In this part we want to find the biaxial strain in the (100) plane at which the volume per atom of Ba3Al2Si2 (Immm) reaches 33.19 Å³, within 0.20 Å³. To answer this we ran calculations with r2SCAN in VASP. Our choice was restricted to the settings we could actually run, which were -3, -1.5, 0, +1.5 and +3 %.

The first run, at 0 %, gives 31.57 Å³.

Since stretching a crystal usually gives it more volume and our value was too low, it made sense to try +3 % next. That run gave 33.19 Å³. This meets the target of 33.19 Å³ within the tolerance, which ends the search.